We are looking among 12 crystals that contain niobium for one with a longitudinal speed of sound of 6.42 km/s, give or take 0.09 km/s. Candidates are calculated one by one with PET-OMat-S in UPET 0.3.1. Each candidate's mean atomic mass is known beforehand and is listed here.

```json
[
  {"candidate": "Nb4Co4SiGe3", "structure": "P-43m", "mean atomic mass (u)": 71.1},
  {"candidate": "NbAl", "structure": "Cmmm", "mean atomic mass (u)": 59.9},
  {"candidate": "Ta2NbWMo2", "structure": "Cmm2", "mean atomic mass (u)": 138.4},
  {"candidate": "TaNbW2", "structure": "C2/m", "mean atomic mass (u)": 160.4},
  {"candidate": "NbMo2", "structure": "P-3m1", "mean atomic mass (u)": 94.9},
  {"candidate": "Nb2PbC", "structure": "P6_3/mmc", "mean atomic mass (u)": 101.3},
  {"candidate": "NbCrN2", "structure": "P3m1", "mean atomic mass (u)": 43.2},
  {"candidate": "NbCo2Ag", "structure": "Pm-3m", "mean atomic mass (u)": 79.7},
  {"candidate": "NbW3Si8", "structure": "Immm", "mean atomic mass (u)": 72.4},
  {"candidate": "ZrNbCN", "structure": "I4_1md", "mean atomic mass (u)": 52.5},
  {"candidate": "TaNb4P5", "structure": "Amm2", "mean atomic mass (u)": 70.7},
  {"candidate": "Li2NbVO6", "structure": "R3", "mean atomic mass (u)": 25.4}
]
```

Earlier work on crystals that contain niobium gives a useful rule of thumb: higher mean atomic mass, mostly lower longitudinal speed of sound. That is what steers the next pick.

1. The first candidate is Nb2PbC, and its longitudinal speed of sound comes out at 4.74 km/s.
2. Since the value is too low, we try NbCrN2, which has a lower mean atomic mass of 43.2 u. Result: 6.45 km/s.

This crystal fits the requirement, which wraps up the search after two runs.